Aim: find among 12 crystals of space group P6_3mc one whose maximum zone-centre phonon frequency without LO shift is 2188 cm⁻¹, within 10 cm⁻¹. Candidates are run one by one with PBEsol in VASP. The volume per atom of each candidate is known from earlier calculations:

```
candidate  volume per atom (Å³)
MgHgTe2                   33.99
ZnHgS2                    22.21
LiCdSb                    23.58
ZnPbSe2                   29.04
HgS                       25.54
CdZnS2                    21.93
CdS                       24.81
KBeSb                     30.11
Zn2TeS                    23.47
RbCdBr3                   32.68
RbSnAs                    32.82
AuCSN                     20.59
```

As a guide: in earlier results for crystals of space group P6_3mc, a larger volume per atom usually came with a lower maximum zone-centre phonon frequency without LO shift.

First up is CdZnS2, which gives 338 cm⁻¹.

That is too low, so a crystal with a smaller volume per atom is next: AuCSN, whose volume per atom is 20.59 Å³. It gives 2189 cm⁻¹.

This crystal meets the target of 2188 cm⁻¹, so no further candidates need checking.